Calculations with G0W0@LDA in ABINIT are made, candidate by candidate, to find which of 10 crystals that contain magnesium reaches a band gap of 3.8 eV within 0.2 eV. All structures had previously been relaxed using PBEsol.

The mean atomic mass is already known for each candidate and is listed below.

<table>
<tr><th>candidate</th><th>mean atomic mass (u)</th></tr>
<tr><td>MgO (rock salt)</td><td>20.2</td></tr>
<tr><td>Mg3SbP (P3m1)</td><td>45.1</td></tr>
<tr><td>MgTiO3 (R3m)</td><td>24.0</td></tr>
<tr><td>Mg2Ag2CS (P4mm)</td><td>51.4</td></tr>
<tr><td>MgO (zinc blende)</td><td>20.2</td></tr>
<tr><td>MgZnO2 (P3m1)</td><td>30.4</td></tr>
<tr><td>MgCd2Te2Se (P3m1)</td><td>97.2</td></tr>
<tr><td>KNaMg2As2 (P4mm)</td><td>43.4</td></tr>
<tr><td>MgBe2N2 (P-3m1)</td><td>14.1</td></tr>
<tr><td>MgS (rock salt)</td><td>28.2</td></tr>
</table>

For crystals that contain magnesium, earlier results indicate that the band gap is mostly smaller where the mean atomic mass is higher. Candidates are chosen accordingly.

The first candidate is MgBe2N2, with a calculated band gap of 5.9 eV.

As the last value lies above the target, MgS, with a higher mean atomic mass of 28.2 u, follows. It yields 4.3 eV.

A straight-line estimate through the last two results gives a mean atomic mass of about 32.6 u. The nearest remaining candidate, MgZnO2 at 30.4 u, yields 3.9 eV.

The crystal sought is thereby found, and no further candidates are examined.